Goal for PbSe (rock salt): find the share of Pb replaced by Sn that gives a density of 7.77 g/cm³, to within 0.10 g/cm³. Runs are done in VASP 6.6.1 at the AM05 level. Calculations are limited to 0, 25, 50, 75 and 100 %.

Beginning with 0 %, the value comes out at 8.26 g/cm³. Too high on the first run, which already used an extreme setting. The remaining choices all lie on one side. Trying 50 %: 7.27 g/cm³. Straight-line estimate: 25 %. The run at 25 %, nearest to it, yields 7.77 g/cm³. Target reached, and the search ends after three runs.